### Matching a specified elastic constant C33 among crystals of space group P4/mmm

Target: elastic constant C33 of 301.1 GPa, tolerance 8.0 GPa. Candidates: 13 crystals of space group P4/mmm. Method: MACE-MPA-0. Program: MACE. Calculations are made one candidate at a time.

Earlier calculations give the following values of mean nearest-neighbour distance for the candidates.

| candidate | mean nearest-neighbour distance (Å) |
|---|---|
| Cu9Pt2Rh | 2.6258 |
| Ti4CuPd | 2.6094 |
| Mg4As2Se | 2.6871 |
| CdPbS2 | 2.8859 |
| InPt2Ir | 2.8384 |
| MgZn3O4 | 2.1486 |
| Al4CuPt | 2.5516 |
| BaAl2SnO6 | 2.0510 |
| Y3Zn2Pd | 3.0632 |
| CaLi4Se2I2 | 2.6808 |
| BaZrAl2O6 | 2.0197 |
| Mg4As2S | 2.6468 |
| Mg4As2Te | 2.7810 |

Earlier results for crystals of space group P4/mmm show that those with a larger mean nearest-neighbour distance mostly have a lower elastic constant C33. This guides the choice of candidates. Run 1, CdPbS2: 104.4 GPa. To raise the result, MgZn3O4 is chosen, whose mean nearest-neighbour distance is smaller (2.1486 Å). Its value is 238.4 GPa. Since the value falls short of the target, the search moves to a smaller mean nearest-neighbour distance. BaZrAl2O6, at 2.0197 Å, gives 298.6 GPa. The search is complete: the crystal sought has been identified after three runs.